We determine the share of Al replaced by In at which Al (fcc) has a density of 6.26 g/cm³. The tolerance is 0.20 g/cm³. Calculations use SevenNet-0 as implemented in SevenNet. Calculations are available only at 0, 25, 75 and 100 %.

The first run, at 100 %, gives 6.89 g/cm³. The opening run, at an extreme setting, returns too high a value. This leaves settings on one side only. With 75 %, the result is 6.14 g/cm³. It matches 6.26 g/cm³ within the tolerance. The search ends after two runs.